This section seeks, among 9 crystals of space group P1 that contain sulfur, a crystal whose formation energy equals -0.37 eV/atom to within 0.01 eV/atom, with each candidate calculated in turn using PBEsol as implemented in VASP. The table below lists the candidates together with their mean atomic mass, which is already known.

```
candidate,mean atomic mass (u)
Zn2CdSe2S,72.20
GeSnTe3S,101.03
SiSn3Se4S4,69.03
GeSnSeS3,61.08
Ag2H6SeSO10,24.64
MgZn5Hg2Te4S4,86.94
CdCu2GeS4,55.05
Pd4TeSe3S4,76.54
GaIn3S6,60.65
```

Previous results for crystals of space group P1 that contain sulfur suggest a common trend: where the mean atomic mass is higher, the formation energy is mostly higher as well, and the search draws on this.

The search opens with GeSnTe3S, for which the formation energy comes to -0.08 eV/atom. Because the value exceeds the target, Pd4TeSe3S4 is tried next, since its mean atomic mass of 76.54 u is lower. It returns -0.29 eV/atom. From a straight line through the last two results, the target should correspond to a mean atomic mass of roughly 67.21 u, and the nearest remaining candidate, SiSn3Se4S4 with 69.03 u, gives -0.37 eV/atom. With this result, the crystal in question is identified as the one that was sought, after three runs in total.